Finding the thickness of a film with (11-20) faces that gives GaAlP2 (P3m1) a chosen ionisation energy

The aim is to find the thickness of a film with (11-20) faces at which the ionisation energy of GaAlP2 (P3m1) reaches 5.619 eV, within 0.010 eV. Calculations with PBE in Quantum ESPRESSO answer this. Runs could be carried out at 3.9, 5.8, 7.8 and 9.7 Å and at no other setting.

The first run, at 7.8 Å, gives 5.697 eV. The value exceeds the target. A second setting, 5.8 Å, is tried to see how the result responds. It gives 5.730 eV.

This step went in the wrong direction. A run at 9.7 Å, on the other side, yields 5.619 eV. The target was 5.619 eV, and this result lies within the tolerance. The search therefore ends.